We have 14 crystals that contain gallium and want one whose effective electron mass is 0.48 mₑ, plus or minus 0.02 mₑ. One candidate at a time, we calculate it with PBE+D3(BJ) in VASP.

Earlier calculations give us the band gap for each candidate. They are collected here:

```
candidate	band gap (eV)
Ga2In4Se5S (Cm)	0.475
AlGa2B3N6 (P-6)	2.626
AlGa2In9Se12 (P31m)	0.459
Al3GaB4N8 (Pmm2)	2.240
Ga2In2TeSe3 (Cm)	0.317
GaS (P-6m2)	1.538
Ga4In4Se5S3 (Pm)	0.630
Ga2In2TeS3 (Cm)	0.705
Al2Ga2InAs5 (I-4m2)	0.634
La3Sc2GaTe9 (P31m)	0.588
GaB5Sb3N3 (C2)	0.425
Ga7InS8 (P3m1)	1.339
GaAgH4O4 (P2/m)	0.955
GaIn3TeSe2S (P31m)	0.383
```

The choice is guided by earlier results for crystals that contain gallium, in which a larger band gap mostly came with a larger effective electron mass. We start with Ga7InS8, and its effective electron mass comes out at 0.19 mₑ. We're under the target, so the next candidate should have a larger band gap. Al3GaB4N8 has 2.240 eV, and it comes out at 0.63 mₑ. The value is above the target, so we move to GaS, with its smaller band gap of 1.538 eV. It gives 0.47 mₑ. That is within the tolerance, so this crystal is the one we were looking for, found after three runs.